The question is at which pressure the mean nearest-neighbour distance of TiS2 (rutile) reaches 2.342 Å, within 0.002 Å. Calculations with HISS in the unnamed plane-wave code provide the answer. Calculations are available only at 0, 2, 4 and 6 GPa, so the search is confined to these settings.

Starting at 0 GPa, the calculation gives 2.348 Å.

Because pressure usually brings the atoms closer together, a result that is too high points to the side of the range where 4 GPa lies, and the run at that setting gave 2.331 Å.

A straight line through the last two results reaches the target at about 1.4 GPa. The nearest available setting is 2 GPa, which gives 2.339 Å.

No available setting meets the target of 2.342 Å within the tolerance. It falls between the results of the adjacent settings 0 GPa and 2 GPa, of which 2 GPa comes closest with 2.339 Å. Linear interpolation between them places the target at roughly 1.3 GPa.